We searched for the biaxial strain in the (0001) plane that brought the phonon-limited hole mobility at 300 K normal to the strained plane of SiC (wurtzite) to 993 cm²/(V s), to within 40 cm²/(V s), using PBEsol calculations in Quantum ESPRESSO. Mobilities combine HSE06 bands (VASP) with GGA electron–phonon couplings (Quantum ESPRESSO). Only a fixed set of settings was available for the simulations: -1.5, 0, +1.5 and +3 %.

At +1.5 %, the starting point, the result was 421 cm²/(V s). The value was below the target, but one run gave no direction, so the next was made at +3 %, giving 1006 cm²/(V s). The value was within the tolerance of the target, which ended the search after two runs. Between the runs, the precise target of 993 cm²/(V s) corresponded to roughly +2.97 %.